Exercise: find the biaxial strain in the (11-20) plane for which the volume per atom of Al4Ag (P-6m2) equals 16.41 Å³ to within 0.03 Å³. We use PET-MAD-S 1.6, as implemented in UPET. The allowed settings are -2, -1, 0, +1 and +2 %, and no others.

We begin at 0 %. The result is 16.27 Å³.

Physics helps here: stretching a crystal usually gives it more volume. The current value is too low. So we move to +2 %. Its result is 16.62 Å³.

A linear estimate from the last two runs gives about +0.8 %. The nearest setting we can use is +1 %. There the value is 16.43 Å³.

The result agrees with the target 16.41 Å³ within the tolerance. We stop after three runs.